Which of 11 crystals that contain sulfur reaches a band gap of 0.48 eV, within 0.08 eV? We compute candidates one by one using PBE+D3(BJ)+U in VASP 6.6.1. The table lists the mean nearest-neighbour distance of every candidate, taken from earlier calculations.

```
candidate	structure	mean nearest-neighbour distance (Å)
Mg4Se3S	P-43m	2.493
MgZn2CdS4	P3m1	2.344
Mg2Zn3CdSe3S3	P31m	2.418
RbCd2AsS	I-4m2	2.669
Zn4Se3S	P-43m	2.371
MgZn3Cd2Se3S3	P31m	2.428
MgZnSeS	P3m1	2.410
Cd4Se3S	P-43m	2.591
Hg4Se3S	P-43m	2.616
ZnCdSeS	P3m1	2.438
RbMg2AsS	I-4m2	2.578
```

Within crystals that contain sulfur, earlier results show that a larger mean nearest-neighbour distance mostly means a smaller band gap. The search relies on this rule for these crystals only. We start with Mg4Se3S and get 2.80 eV. Above target, so a larger mean nearest-neighbour distance is next: RbCd2AsS (2.669 Å) gives 0.00 eV. A straight line through the last two results puts the target at a mean nearest-neighbour distance of about 2.639 Å. Of the candidates left, Hg4Se3S comes nearest (2.616 Å) and gives 0.00 eV. Since the value is too low, we try RbMg2AsS, which has a smaller mean nearest-neighbour distance (2.578 Å). Result: 0.92 eV. We fit a straight line to the last two results and find a mean nearest-neighbour distance of about 2.596 Å. Among the rest, Cd4Se3S (2.591 Å) is nearest. It gives 0.67 eV. The search ends with no match after five runs. Judging by the results and the guiding rule, the wanted mean nearest-neighbour distance lies between 2.591 Å and 2.616 Å, but the untried candidates offer nothing there. The best result remains 0.67 eV for Cd4Se3S.